# Control of the minimum direct gap of CaC2 (I4/mmm) through the thickness of a film with (110) faces

Calculations with VASP at the LAK level were used to find the thickness of a film with (110) faces for which the minimum direct gap of CaC2 (I4/mmm) lies within 0.02 eV of 2.18 eV. The geometry of each crystal comes from a prior relaxation with r2SCAN. I could run the calculations only at the following settings: 8.1, 10.8, 13.5 and 16.2 Å.

At 8.1 Å, the first calculation yielded 2.51 eV. At the extreme setting used first, the result came out too high. This left settings on one side only, and the following run, at 13.5 Å, gave 2.18 eV. This falls within the tolerance, and the search was complete.